Screening crystals that contain copper by mean nearest-neighbour distance

Among 13 crystals that contain copper, which one reaches a mean nearest-neighbour distance of 2.5703 Å, to within 0.0300 Å? Candidates are calculated one by one with optB88-vdW in SIESTA. Each candidate's mean atomic mass is already available and appears in the table below.

| candidate | mean atomic mass (u) |
|---|---|
| CuAuSn2 (P3m1) | 124.48 |
| KCuCl3 (cubic perovskite) | 41.80 |
| Cu7W (Fm-3m) | 78.58 |
| Al5Cu2Ag5 (P3m1) | 66.78 |
| CuAgO (P4_322) | 62.47 |
| ScTi2CuO6 (I-42m) | 30.02 |
| Cu4As2S (P4/mmm) | 62.30 |
| NaNiCuS2 (P3m1) | 41.87 |
| SrCuO2 (P4/mmm) | 45.79 |
| CuAu3Sn4 (C2/m) | 141.16 |
| Cu2HgSnSe3S (Cm) | 89.42 |
| VCu3S4 (P-43m) | 46.23 |
| MnCu3Se2S2 (Cmm2) | 58.45 |

Earlier results for crystals that contain copper show that those with a higher mean atomic mass mostly have a larger mean nearest-neighbour distance. This guides the choice of the next candidate.

1. I start with MnCu3Se2S2, which gives 2.2887 Å.
2. Too low, so I pick Cu2HgSnSe3S, whose mean atomic mass is higher at 89.42 u. Its result is 2.4374 Å.
3. The last two results, on a straight line, call for a mean atomic mass near 117.10 u. CuAuSn2 comes closest with 124.48 u and gives 2.7017 Å.

Summary after three runs: the search found no crystal. With 2.5703 Å as the target, the search rule and the results in hand place the wanted mean atomic mass between 89.42 u and 124.48 u, and no remaining candidate has a value there. The closest result was 2.7017 Å, for CuAuSn2.